Protocol: setting the volume per atom of Zn3SeS2 (P3m1) through the biaxial strain in the (0001) plane

Target: a volume per atom of 21.813 Å³ for Zn3SeS2 (P3m1), within 0.060 Å³, reached by adjusting the biaxial strain in the (0001) plane. Method: PET-OMat-S, in UPET 0.3.1. We can perform runs at -1, 0, +1 and +2 %, but at no other settings.

We begin at -1 %, which yields 21.011 Å³. Because stretching a crystal usually gives it more volume, a result that is too low tells us which side to search next. The protocol takes +1 % and obtains 21.618 Å³. Assuming a straight-line dependence through the last two runs, the target would be met at about +1.6 %. At +2 %, the nearest available setting, the result is 21.925 Å³. The target of 21.813 Å³ lies between the results for +1 % and +2 %, which are neighbouring settings, but neither result is within the tolerance. The closest is +2 %, with 21.925 Å³. A straight line between the two results reaches the target at about +1.6 %.

All runs of this procedure are summarised in the following table, in chronological order.

| strain (%) | volume per atom (Å³) |
|---|---|
| -1 | 21.011 |
| 1 | 21.618 |
| 2 | 21.925 |